**Adjusting pressure to bring CO2 (Cmce) to a target effective electron mass**

Target for CO2 (Cmce): an effective electron mass of 1.483 mₑ, within 0.020 mₑ. I vary the pressure and calculate each setting with LDA in GPAW. Structure relaxation was done earlier, with HSE06+D3. I can only run the calculations at 0, 0.5, 1 and 2 GPa.

The first setting I try is 0 GPa. Result: 1.647 mₑ. The first run already sat at an end of the available settings and gave a value that is too high. Only one direction is left to try. I took 0.5 GPa, which gives 1.575 mₑ. A straight line through the last two runs reaches the target at about 1.14 GPa. The nearest available setting is 1 GPa, which gives 1.518 mₑ. Still short of the target in the same direction, so next is 2 GPa. Result: 1.435 mₑ. Between 1 GPa and 2 GPa there is no further setting to try. Their results bracket 1.483 mₑ, but neither falls within the tolerance. I note 1 GPa as the closest, with 1.518 mₑ, and a linear estimate of about 1.42 GPa for where 1.483 mₑ would be reached.

I list the runs above again in the table, in the order in which they were made.

<table>
<tr><th>pressure (GPa)</th><th>electron mass (mₑ)</th></tr>
<tr><td>0</td><td>1.647</td></tr>
<tr><td>0.5</td><td>1.575</td></tr>
<tr><td>1</td><td>1.518</td></tr>
<tr><td>2</td><td>1.435</td></tr>
</table>